The question is at which share of Zn replaced by Mg the density of states near the Fermi level of Zn (hcp) reaches 0.17 states/eV per atom, within 0.01 states/eV per atom. Calculations with r2SCAN in VASP 6.6.1 answer it. Only the settings 0, 25, 50, 87.5 and 100 % are available for runs.

The search starts at 100 %. The result is 0.37 states/eV per atom.

The first run used a setting at one end of the range. Its result was too high. Only settings on one side now remain. The next run uses 50 %. It gives 0.25 states/eV per atom.

By a straight line through the last two points, the target lies near 17 %. 25 % is the nearest setting available. It yields 0.23 states/eV per atom.

The direction was right. The step was too short. A run at 0 % follows and gives 0.17 states/eV per atom.

At 0 % the value is 0.17 states/eV per atom. This is close enough to 0.17 states/eV per atom. In total, four runs were made.